For Ti2V2Mn2FeCo (P4mm), we look for the strain along [001] under uniaxial stress that brings the volume per atom to 11.82 Å³, within 0.01 Å³. Each run uses PBEsol in VASP 6.6.1. The runs are limited to -2, -1, 0, +1 and +2 %, and nothing in between.

At 0 %, our first calculation gives 11.95 Å³. Right now we are too high. Here the physics helps: stretching a crystal usually gives it more volume. That points us to -1 %, which gives 11.89 Å³. The linear estimate from the last two runs puts the target at about -2.2 %. So we go to -2 %, the nearest setting we have, which gives 11.83 Å³. That falls inside the tolerance around the target, and we are done after three runs.